Crystals that contain tantalum screened for a given longitudinal speed of sound

The question was which of 10 crystals that contain tantalum would give a longitudinal speed of sound of 3.83 km/s, with a tolerance of 0.10 km/s. Candidates were calculated one after the other with SevenNet-0 in SevenNet.

For each candidate, the mean nearest-neighbour distance was available from previous calculations. These values are listed here.

```
candidate        mean nearest-neighbour distance (Å)
ScTaMnCo (P4mm)                                2.633
TaNb5C6 (P-62m)                                2.239
Ta3Au (Pm-3n)                                  2.702
Li2TaPO6 (R3)                                  1.803
ZrTaSi2Ge2 (C2)                                2.661
Ta3NbN4 (C2)                                   2.232
TaPt4 (I4/m)                                   2.802
Ta3Cu2 (I4/mmm)                                2.711
Ta2NbP3 (Amm2)                                 2.543
TaVCdO6 (Cm)                                   1.875
```

Earlier results for crystals that contain tantalum showed that those with a larger mean nearest-neighbour distance mostly had a lower longitudinal speed of sound, and this guided the choice of candidates.

First, TaNb5C6 was calculated, giving a longitudinal speed of sound of 6.89 km/s.

With the result too high, we chose TaPt4, whose mean nearest-neighbour distance of 2.802 Å was larger. Its calculation gave 3.88 km/s.

This crystal met the requirement, and no further candidates were checked.